My target is a minimum direct gap of 4.391 eV for Zr3HfO8 (Amm2), with a tolerance of 0.010 eV. I vary the biaxial strain in the (001) plane and calculate each setting with vdW-DF-cx in VASP 6.6.1. The crystal structures used here had already been relaxed with PBE before I ran these calculations. My runs are restricted to -3, -2, -1 and 0 %.

I started at −3 %, which gives 4.430 eV.

Since the first value, taken at one end of the available settings, was too high, the remaining candidates all lie on a single side. Next comes −2 %, and it gives 4.361 eV.

I found no setting that works. The target of 4.391 eV falls between the results for −3 % and −2 %, and there is no available setting between these two. Both results miss the tolerance. The closest is −2 %, at 4.361 eV. Interpolating linearly, I estimate that the target would be reached at about −2.4 %.